### Adjusting share of Se replaced by S to reach a set effective hole mass for RbBSe3 (P2_1/c)

For RbBSe3 (P2_1/c), the share of Se replaced by S giving an effective hole mass of 1.277 mₑ within 0.020 mₑ is sought by calculation (PBEsol, GPAW 26.7.0). The calculations can be done at 0, 25, 58.3, 83.3 and 100 % and at no other settings.

The first calculation, at 58.3 %, yields 1.138 mₑ. Result too low, direction unknown from one point. Run at 0 % gives 1.027 mₑ.

That step went the wrong way. At 100 % the result is 1.428 mₑ. The results at 58.3 % and 100 % enclose the target. At 83.3 %, in between, the value is 1.277 mₑ. That meets the target 1.277 mₑ within tolerance. Search stopped after four runs.